Screening crystals that contain gallium by effective electron mass: a guide for beginners

Here we search among 11 crystals that contain gallium for a crystal with an effective electron mass of 0.16 mₑ, give or take 0.01 mₑ. Each candidate is calculated separately with r2SCAN+SOC in the unnamed plane-wave code.

Earlier calculations have already provided the minimum direct gap for every candidate, as shown in the table below.

| candidate | structure | minimum direct gap (eV) |
|---|---|---|
| Ga5In3N8 | P3m1 | 0.74 |
| GaCu2BSe4 | I-4 | 1.26 |
| LiGaSnS4 | I-4 | 2.75 |
| LiGaS2 | I-42d | 3.62 |
| GaAgSnS4 | I-4 | 1.94 |
| Al2GaSb2As | Cm | 1.21 |
| GaN | wurtzite | 2.35 |
| NaGaSnS4 | I-4 | 2.90 |
| K2GaBO4 | F-43m | 4.22 |
| Sc3Ga5N8 | P3m1 | 2.48 |
| GaAuSnS4 | I-4 | 1.15 |

For crystals that contain gallium, earlier results suggest that a larger minimum direct gap usually goes together with a larger effective electron mass. This gives us a useful hint about which candidate to try next.

Our first choice is GaAgSnS4. Its effective electron mass turns out to be 0.25 mₑ.

The result is too high. Following our rule, we turn to GaAuSnS4, which has a smaller minimum direct gap of 1.15 eV, and obtain 0.20 mₑ.

To bring the value down toward the target, we pick a crystal with a smaller minimum direct gap, namely Ga5In3N8 with 0.74 eV. It yields 0.11 mₑ.

At this point the search has come to an end without a match. Judging from the results so far and the rule that guided the search, the crystal we are looking for should have a minimum direct gap between 0.74 eV and 1.15 eV. However, none of the candidates we have not yet tried falls in that range, so there is nothing left to test. The closest result we obtained was that of GaAuSnS4, at 0.20 mₑ, after three runs in total.